In this example we search for a value of the biaxial strain in the (0001) plane. At that value, the in-plane stress of AlGa5As6 (P3m1) should be -1.7 GPa, give or take 0.4 GPa. We use PET-OMAD-S in UPET for every run. Only the following settings can be chosen for a run: -2.4, -1.2, +1.2 and +2.4 %.

The first run is at +1.2 %. It gives 1.7 GPa. The current value is too high. Here the physics helps, since more stretching needs more tensile stress. The next setting is therefore -2.4 %. It gives -3.8 GPa. A linear estimate from the last two runs points to about -1.0 %. We cannot use that exact value. The closest setting is -1.2 %, and it gives -1.8 GPa. That is what we wanted. The target of -1.7 GPa is reached within the tolerance, and the search ends after three runs.

For reference, the following table collects all the runs in the order we made them.

| strain (%) | in-plane stress (GPa) |
|---|---|
| 1.2 | 1.7 |
| -2.4 | -3.8 |
| -1.2 | -1.8 |